Which of the crystals that contain hafnium has the wanted formation energy

Which of 11 crystals that contain hafnium has a formation energy of -2.264 eV/atom, within 0.090 eV/atom? The formation energy is calculated for one candidate at a time, with vdW-DF-C09 in SIESTA.

The table lists the known mean atomic mass of each candidate:

```
candidate         structure  mean atomic mass (u)
HfPbO3     cubic perovskite                  86.7
ZrHfN2                 Pmmn                  74.4
HfTi2WO8                 Pm                  48.8
ZrHfC2               P4/mmm                  73.4
YHfNi4                F-43m                  83.7
HfTeS                  P3m1                 112.7
Zr3HfN4                Cmmm                  63.5
Hf2GeO6                C222                  58.4
HfNb7N8                Pmmm                  58.8
HfO2               fluorite                  70.2
SrHfPt2                Amm2                 164.1
```

The choice is guided by earlier results. In crystals that contain hafnium, a higher mean atomic mass mostly comes with a higher formation energy.

First up: Hf2GeO6, with a formation energy of -2.775 eV/atom.

Too low. We move to a higher mean atomic mass and pick ZrHfC2 (73.4 u). The result is -1.064 eV/atom.

The linear estimate is a mean atomic mass of about 62.9 u. Nearest among the rest is Zr3HfN4, with 63.5 u. Its result is -2.255 eV/atom.

It meets the tolerance. This crystal is the answer, found after three runs.